The longitudinal speed of sound of AlAs (zinc blende) as a function of share of As replaced by Sb

Using r2SCAN in VASP 6.6.1, we looked for the share of As replaced by Sb at which the longitudinal speed of sound of AlAs (zinc blende) comes to 5.69 km/s, allowing a deviation of 0.06 km/s. Calculations are available only at 0, 25, 50, 75 and 100 %, so the answer is limited to these settings.

The search began at 75 %, where the value is 5.10 km/s. The value is below the target, but a single run gives no direction, so we tried 25 % next and obtained 5.69 km/s. With this the target of 5.69 km/s is met within the tolerance, and the search is complete.